Which of 12 films that contain boron has a net spin moment per atom of 0.773 μB, within 0.040 μB, is settled here by calculating the candidates one after another with PBEsol in the unnamed plane-wave code. Listed in the following table is the mean nearest-neighbour distance of each candidate, as obtained in earlier calculations.

| candidate | crystal structure | film | mean nearest-neighbour distance (Å) |
|---|---|---|---|
| Fe2B(100) | I4/mcm | 5.0 Å | 2.0637 |
| Mn5Fe3Os2B10(100) | – | 7 Å, Os at the surface | 1.9497 |
| FeCoB(110) | Fmmm | 7.1 Å | 2.0228 |
| CeB6(111) | Pm-3m | 4.7 Å | 1.7901 |
| FeOsMoB4(001) | – | 12 Å, Os at the surface | 1.9684 |
| FeNiB2(010) | Amm2 | 4.3 Å | 1.9246 |
| Zr3MnCo2B3C3(100) | – | 10 Å, Mn at the surface | 1.8136 |
| Fe2Ni3PdB3(010) | – | 8 Å, Pd at the surface | 2.0245 |
| CoNiB(010) | Ima2 | 7.4 Å | 1.9908 |
| CrB2(10-11) | P6/mmm | 3.9 Å | 1.8157 |
| V2Mn5Fe3B10(100) | – | 7 Å, V at the surface | 1.9299 |
| Mn2Al3B10(10-11) | – | 10 Å, Mn at the surface | 1.8905 |

The choice of the next candidate draws on earlier results for films that contain boron: there, a larger mean nearest-neighbour distance mostly accompanies a larger net spin moment per atom.

1. Starting with CeB6(111), the calculation gives 0.073 μB.
2. The result is too low, so the next candidate should have a larger mean nearest-neighbour distance: Mn5Fe3Os2B10(100), at 1.9497 Å, which gives 0.761 μB.

Here the tolerance is met, and this crystal is the one that was looked for.